Searching crystals of space group R-3m that contain nitrogen for a chosen shear modulus

Among 16 crystals of space group R-3m that contain nitrogen, we search for one whose shear modulus equals 81 GPa to within 4 GPa. Each candidate is calculated in turn with MACE-MPA-0 in MACE 0.3.16. As a starting point, the following table gives the formation energy of each candidate, taken from earlier calculations.

```
candidate,formation energy (eV/atom)
Hf3Ge3N8,-0.761
Sc4GaN5,-1.575
YScIn2N4,-0.752
Y3In2N5,-0.931
YSc2GaN4,-1.362
Al2PN,-0.510
Sc5Al2N7,-1.712
ZrCr4N5,-0.642
Ti3N2,-1.510
YSc2In2N5,-0.986
Sc4VN5,-1.771
YZrN2,-1.772
ZrSi5N8,-0.829
Ti4VN5,-1.622
TaNb2CrN4,-0.806
Sc5PN4,-1.789
```

Within crystals of space group R-3m that contain nitrogen, earlier results link a higher formation energy to a lower shear modulus in most cases, which offers a guide for the search.

1. A first calculation on TaNb2CrN4 yields 53 GPa.
2. As the value is too low, the next candidate should have a lower formation energy. For YSc2In2N5, with -0.986 eV/atom, the calculation gives 94 GPa.
3. A straight line through the last two results puts the target at a formation energy of about -0.929 eV/atom. Among the remaining candidates, Y3In2N5 comes nearest, at -0.931 eV/atom, and it gives 80 GPa.

The search thus ends with this crystal, which matches the target of 81 GPa within the tolerance. In total it took three runs.